Which of the crystals with the fluorite structure reaches the wanted bulk modulus

The search covers 10 crystals with the fluorite structure and looks for a bulk modulus of 97.0 GPa, allowing 10.0 GPa. Candidates are calculated singly with LDA, using VASP. As a starting point, the workflow draws on earlier calculations of the formation energy, listed here for every candidate.

| candidate | formation energy (eV/atom) |
|---|---|
| TiO2 | -3.244 |
| BaCl2 | -2.807 |
| RhSn2 | -0.462 |
| SrCl2 | -2.732 |
| CaCl2 | -2.612 |
| CeO2 | -3.838 |
| PdSn2 | -0.447 |
| HfO2 | -3.963 |
| CoSi2 | -0.617 |
| ZrO2 | -3.866 |

Earlier results for crystals with the fluorite structure indicate that a higher formation energy mostly goes with a lower bulk modulus, and the workflow uses this to choose among the candidates. The first candidate is ZrO2, whose bulk modulus comes out as 270.0 GPa. Since the result lies above the target, a crystal with a higher formation energy is taken next: CoSi2, at -0.617 eV/atom, which gives 202.1 GPa. This is too high, so the next candidate should have a higher formation energy. The choice is PdSn2, whose formation energy is -0.447 eV/atom, and it gives 101.5 GPa. This crystal satisfies the target within the tolerance, which ends the search after three runs.